We used VASP 6.6.1 with r2SCAN to work out which share of Ta replaced by W gave TaB2 (P6/mmm) a density of 12.798 g/cm³, allowing 0.060 g/cm³ either way. Only the settings 0, 33.3, 66.7 and 100 % are admissible for the calculations.

We opened with a run at 100 %. It returned 12.969 g/cm³.

That first run, at the outermost setting, gave a value that was too high. Nothing lay past it, so we went the other way to 66.7 %, and the result was 12.668 g/cm³. No available setting gave a result within the tolerance of the target. The two neighbours 66.7 % and 100 % straddled 12.798 g/cm³, and 66.7 % was the closer of them, with 12.668 g/cm³. A straight line through both results crossed the target near 81 %.